Target: a formation energy of −0.3004 eV/atom, give or take 0.0200 eV/atom. Candidates: 9 crystals of space group Pmm2. Method: PET-MAD-S 1.6 in UPET 0.3.1, one crystal per run. For each candidate we already have the mean atomic mass:

```
candidate   mean atomic mass (u)
GaIn3Sb3P                 101.30
In3Ag5Sb4                 114.24
NbMo3C2N2                  54.10
ZnAg6Sn                   103.91
LuGaAsP                    87.65
CdHg3Te3S                 141.13
Al3InSb2P2                 62.65
Pb11Bi                    207.35
TaWMo2As4                 107.05
```

For crystals of space group Pmm2, earlier results point one way: a higher mean atomic mass mostly comes with a higher formation energy. The choice of candidate follows this.

We start with Al3InSb2P2, which gives −0.3657 eV/atom.

The result is below the target, so we move to a higher mean atomic mass. LuGaAsP has 87.65 u and gives −0.6896 eV/atom.

The result for LuGaAsP moved away from the target, against the rule of thumb. So the mean atomic mass is not all that counts. The search goes on. Since that is too low, we pick a crystal with a higher mean atomic mass, namely CdHg3Te3S at 141.13 u. It gives −0.2907 eV/atom.

This is the crystal that was sought, with a value matching −0.3004 eV/atom.